Setting the mean nearest-neighbour distance of SiC (zinc blende) with the biaxial strain in the (001) plane: a worked example

Our task concerns SiC (zinc blende). We look for the biaxial strain in the (001) plane at which its mean nearest-neighbour distance is 1.880 Å, within 0.001 Å. The calculations use Tersoff and run in LAMMPS. Keep in mind that only a few settings are available. They are -0.5, 0, +0.5 and +1 %.

Our starting point is -0.5 %. There the calculation gives 1.867 Å. The current value is too low. Here the physics helps, since stretching a crystal usually moves its atoms apart. The next setting is therefore 0 %. It gives 1.871 Å.

Draw a straight line through the last two runs. It reaches the target at about +1.12 %. The nearest available setting is +1 %, which gives 1.880 Å. This value lies within the tolerance. The search ends after three runs.